**Among crystals that contain yttrium, a crystal with the right elastic constant C12**

Among 14 crystals that contain yttrium, the search looks for one whose elastic constant C12 comes to 121.37 GPa, give or take 5.00 GPa, calculating candidates one by one with PBEsol in VASP 6.6.1. Earlier calculations already provide the volume per atom of each candidate, listed in the table below.

| candidate | structure | volume per atom (Å³) |
|---|---|---|
| YOs2Si2 | I4/mmm | 16.4 |
| LuY2ScO6 | P-6m2 | 13.9 |
| YGaInN3 | P3m1 | 12.1 |
| KYTe2 | R-3m | 34.3 |
| YAgSb2 | P4/nmm | 23.5 |
| YAlP2 | P3m1 | 25.1 |
| YCuAs2 | P4/nmm | 18.1 |
| YAlO3 | R32 | 11.3 |
| YScAl2O6 | P4/mmm | 9.7 |
| Y3InP4 | Pm-3m | 21.9 |
| Y2CoAgBi2 | R3m | 23.5 |
| Y3SnC | Pm-3m | 22.6 |
| Li3Y | Fm-3m | 22.6 |
| YRu2Si2 | I4/mmm | 16.3 |

The choice is guided by a trend seen in earlier results for crystals that contain yttrium: those with a larger volume per atom mostly have a lower elastic constant C12. The calculation begins with YAlO3 and returns 154.62 GPa. The value lies above the target. A larger volume per atom is needed, and YRu2Si2, with 16.3 Å³, gives 120.15 GPa. This is within the tolerance of the target value, so this crystal is the answer.